To identify which of 12 sheets that contain phosphorus has an electron affinity of 3.738 eV within 0.060 eV, we compute the electron affinity of individual candidates sequentially with PBE+D3(BJ) in Quantum ESPRESSO. For each candidate, the band gap has been determined in earlier calculations. These values are collected below.

| candidate | form | band gap (eV) |
|---|---|---|
| GeP | 3 layers | 0.554 |
| SiGeP2 | single layer | 1.591 |
| SiP | 2 layers | 1.439 |
| BP | single layer | 0.895 |
| Zn2PCl | single layer | 0.184 |
| LiPH2O2 | single layer | 5.393 |
| InCuP2Se6 | 2 layers | 0.794 |
| Al2PCl | 2 layers | 0.662 |
| P2Se3 | 3 layers | 1.519 |
| AlB3P2N2 | single layer | 1.674 |
| P2S3 | single layer | 2.204 |
| ZnPS3 | 3 layers | 2.098 |

Among sheets that contain phosphorus, previous calculations indicate that a larger band gap generally accompanies a smaller electron affinity, and the selection is made accordingly. Calculation of the electron affinity of BP, the first candidate, gives 4.215 eV. The result being too high, the search proceeds to P2Se3, whose band gap of 1.519 eV is larger. It returns 3.720 eV. This crystal is therefore the one sought, and the search ends after two runs.